**The strain along [0001] under uniaxial stress at which WMo2N3 (P-3m1) attains a prescribed mean nearest-neighbour distance**

The question is at which strain along [0001] under uniaxial stress the mean nearest-neighbour distance of WMo2N3 (P-3m1) reaches 2.1573 Å, within 0.0010 Å. It is answered by calculations with PBEsol in VASP. At settings other than -1, 0, +1 and +2 %, no runs could be done.

The calculation at -1 % serves as a starting point and gives 2.1545 Å.

The current result is too low, and stretching a crystal usually moves its atoms apart. This fixes the side on which the next setting is chosen. At 0 % the calculation gives 2.1598 Å.

Between the adjacent settings -1 % and 0 % the result passes the target of 2.1573 Å without either value lying within the tolerance. The nearest result is that of 0 %, 2.1598 Å. Interpolating linearly, the target would be reached at about -0.5 %.